At which strain along [0001] under uniaxial stress does the volume per atom of Na6BiSb (P-6m2) come to 29.38 Å³, within 0.04 Å³? We answer this with PBEsol calculations in VASP 6.6.1. Calculations are available only at -1, 0, +1 and +2 %.

The first run, at +2 %, gives 30.13 Å³. The value so far is too high. Since stretching a crystal usually gives it more volume, the next run used +1 %, which gave 29.87 Å³. A straight line through the two most recent points meets the target near -0.9 %. The run at -1 %, the nearest possible setting, yields 29.37 Å³. This value falls within the tolerance, and no further runs are needed.